A wanted formation energy among crystals that contain cobalt

Which of 10 crystals that contain cobalt has a formation energy of −0.6615 eV/atom, within 0.0300 eV/atom? We calculate the formation energy with LDA in SIESTA, one candidate at a time.

The table lists the mean nearest-neighbour distance of every candidate, taken from earlier calculations.

```
candidate   structure  mean nearest-neighbour distance (Å)
HfCoNiSi2        Cccm                                 2.33
HfAlCoCu         Pmm2                                 2.43
CoPtRu2Si4         Pm                                 2.35
Al3CoNiCu        Amm2                                 2.44
CoNiPtSi6        Imm2                                 2.32
TaNbCo6        P4/mmm                                 2.51
CoNiMo2Si2       R-3m                                 2.36
CoSi2        fluorite                                 2.29
CoHgPd2O4        C2/m                                 1.92
NbCo2Mo          Cmmm                                 2.60
```

The choice follows a trend seen in earlier results for crystals that contain cobalt. Those with a larger mean nearest-neighbour distance mostly have a higher formation energy.

1. We start with HfCoNiSi2. Its formation energy comes out as −0.8572 eV/atom.
2. Since the value is too low, we choose Al3CoNiCu, whose mean nearest-neighbour distance is larger at 2.44 Å. Its result is −0.5473 eV/atom.
3. A straight line through the last two results puts the target at a mean nearest-neighbour distance of about 2.40 Å. Of the remaining candidates, HfAlCoCu comes closest (2.43 Å) and gives −0.2008 eV/atom.
4. Contrary to the guide, the result for HfAlCoCu drifts from the target. The mean nearest-neighbour distance is only part of the picture. Since the value is too high, we choose CoPtRu2Si4, whose mean nearest-neighbour distance is smaller at 2.35 Å. Its result is −0.6475 eV/atom.

The value falls within the tolerance, which makes this the crystal the search looks for.